### Computational search for a given substitution energy in tin-doped crystals

Among 12 tin-doped crystals, one with a substitution energy of -0.31 eV, within 0.04 eV, is sought. The substitution energy is calculated for one candidate at a time at the PBEsol level with VASP.

Values of the distance to the site's neighbours from earlier calculations are given below for all candidates.

```
candidate   crystal structure                      defect  mean distance to neighbours (Å)
ZnAl                  WC type  Sn-doped, cell of 36 atoms                           2.8981
AlGa2InO6                  R3  Sn-doped, cell of 40 atoms                           2.1696
LiGaTe2                   R3m  Sn-doped, cell of 28 atoms                           2.9365
Zr2TaC2N               I4/mmm  Sn-doped, cell of 30 atoms                           2.3072
ScGaIn2O6                  R3  Sn-doped, cell of 40 atoms                           2.0900
SiB3                     Imma  Sn-doped, cell of 32 atoms                           2.1730
Ti4Al2CN                P-3m1  Sn-doped, cell of 32 atoms                           2.9412
CaZn2Sb2                P-3m1  Sn-doped, cell of 30 atoms                           2.6453
LiTi2InO6                  R3  Sn-doped, cell of 40 atoms                           2.1498
GaInSbAs                  R3m  Sn-doped, cell of 28 atoms                           2.7784
LiZnPS4                   I-4  Sn-doped, cell of 35 atoms                           2.3884
Ga4In2AsP5                 Cm  Sn-doped, cell of 24 atoms                           2.5392
```

Among tin-doped crystals, a lower substitution energy has mostly been found together with a larger distance to the site's neighbours in earlier work. The selection is guided accordingly. Sn-doped CaZn2Sb2 is calculated first and gives 0.66 eV. As the result is too high, Sn-doped LiGaTe2 is calculated next, its distance to the site's neighbours of 2.9365 Å being larger. It yields 0.56 eV. A larger distance to the site's neighbours is sought next because the value is too high, and Sn-doped Ti4Al2CN, with a distance to the site's neighbours of 2.9412 Å, gives -0.29 eV. This result is within the tolerance, so this crystal was identified as the one sought.